At which biaxial strain in the (0001) plane does the minimum direct gap of AlGaInP3 (P3m1) reach 1.80 eV, to within 0.02 eV? Calculations with G0W0@PBE in VASP can answer that. Structural relaxation was done beforehand, with PBEsol. Here the choice is restricted: a run can be set up at -2, -1, 0, +1 and +2 %, but nowhere else.

Starting at 0 %, the calculation gives 1.94 eV. That is too high, and one run does not show which way to go, so a second run is made at +1 %. It gives 1.84 eV.

The direction was right but the distance was not, so +2 % comes next, with a result of 1.74 eV. No available setting hits the target. Between the neighbouring settings +1 % and +2 %, the results bracket 1.80 eV without either being close enough. Of the pair, +1 % comes nearest, at 1.84 eV. Drawing a straight line between the two results suggests the target would be met at about +1.4 %.

For reference, the following table collects each run from the account above, in the order it was done.

```
strain (%)	minimum direct gap (eV)
0	1.94
1	1.84
2	1.74
```